Finding the strain along [111] under uniaxial stress that gives Al2Au (antifluorite) its wanted volume per atom

At which strain along [111] under uniaxial stress does the volume per atom of Al2Au (antifluorite) reach 19.16 Å³, within 0.01 Å³? Calculations with optB88-vdW in SIESTA answer this. Only the settings -1, -0.5, 0, +0.5 and +1 % are available for a run, and the search stays within them.

A first run at 0 % returns 19.06 Å³.

The current result is too low. Since stretching a crystal usually gives it more volume, the next run moves to +1 %, which gives 19.15 Å³.

With this value inside the tolerance, no further run is needed.